Task: find which of 9 crystals of space group Pm that contain phosphorus has a minimum direct gap of 1.3 eV, within 0.1 eV. The minimum direct gap is calculated for one candidate at a time with HSE06@PBE in GPAW 26.7.0. All structures were first relaxed with LDA and then used as input.

The mean atomic mass is already known for all candidates and is listed as follows.

| candidate | mean atomic mass (u) |
|---|---|
| In7BAs2P6 | 71.89 |
| AlIn7As2P6 | 72.90 |
| GaIn7As2P6 | 75.57 |
| GaIn5P6 | 69.14 |
| Al2In2As3P | 67.42 |
| AlInAsP | 61.92 |
| YAlGa2P4 | 47.40 |
| AlInSbP | 73.63 |
| Ga2AsP | 61.34 |

The choice of candidates follows a trend seen earlier for crystals of space group Pm that contain phosphorus. Where the mean atomic mass is higher, the minimum direct gap is mostly smaller. The first candidate is Ga2AsP. Its minimum direct gap comes out as 2.0 eV. The result is too high. GaIn7As2P6, with a higher mean atomic mass (75.57 u), follows and gives 1.3 eV. This is the crystal that was looked for, and the search ends.